Which of 11 crystals of space group I-4 has a formation energy of −2.692 eV/atom, within 0.100 eV/atom? The formation energy is calculated with PBEsol in VASP, one candidate at a time. From earlier calculations, the candidates have the following values of mean nearest-neighbour distance:

<table>
<tr><th>candidate</th><th>mean nearest-neighbour distance (Å)</th></tr>
<tr><td>CaCu2GeTe4</td><td>2.633</td></tr>
<tr><td>CdCuAgSiS4</td><td>2.257</td></tr>
<tr><td>Ga4InSb4P</td><td>2.532</td></tr>
<tr><td>KLaAu4O8</td><td>2.086</td></tr>
<tr><td>Si4GeSnC2</td><td>2.069</td></tr>
<tr><td>Mg2HfSiAs4</td><td>2.453</td></tr>
<tr><td>BaCaWMoO8</td><td>1.918</td></tr>
<tr><td>TaVAl2O8</td><td>1.798</td></tr>
<tr><td>ZrHf2TiO8</td><td>1.972</td></tr>
<tr><td>Al2CuAgS4</td><td>2.295</td></tr>
<tr><td>GaIn4As5</td><td>2.547</td></tr>
</table>

For crystals of space group I-4, earlier results link a larger mean nearest-neighbour distance to a higher formation energy in most cases. The choice of the next candidate follows this trend.

The search starts with KLaAu4O8, which gives −1.100 eV/atom. This is too high, so the next candidate has a smaller mean nearest-neighbour distance: TaVAl2O8, at 1.798 Å. It gives −2.712 eV/atom. Its result meets the target of −2.692 eV/atom within the tolerance, and the search among the crystals ends.